**Search over pressure for a set density of Al2CuAuSe4 (I-4)**

The question is which pressure brings the density of Al2CuAuSe4 (I-4) to 6.11 g/cm³, within 0.01 g/cm³. Calculations with PBEsol in Quantum ESPRESSO answer it. The set of possible settings is limited to 0, 1, 2 and 4 GPa.

Starting at 1 GPa yields 5.90 g/cm³. The value so far is too low. It is known that pressure raises the density. This points to 4 GPa. The run there gave 6.11 g/cm³. This matches the target within the tolerance. The search ends here.